**Finding the pressure at which Se (P3_221) reaches a target density**

Finding the pressure at which the density of Se (P3_221) is 5.7 g/cm³, within 0.1 g/cm³, took several PBE+D3(BJ) calculations in VASP, which I describe below. The settings open to us are 0, 1.5, 3, 4.5 and 6 GPa, and no other values can be run.

To begin with I tried 0 GPa, which gave 5.4 g/cm³. Since the value was too low and pressure raises the density, the sensible next step was 3 GPa. It gave 5.9 g/cm³. The last two runs, joined by a straight line, point to about 1.8 GPa. I ran the nearest setting available, 1.5 GPa, which came out at 5.7 g/cm³. Since this lies within the tolerance, the search was complete after three runs.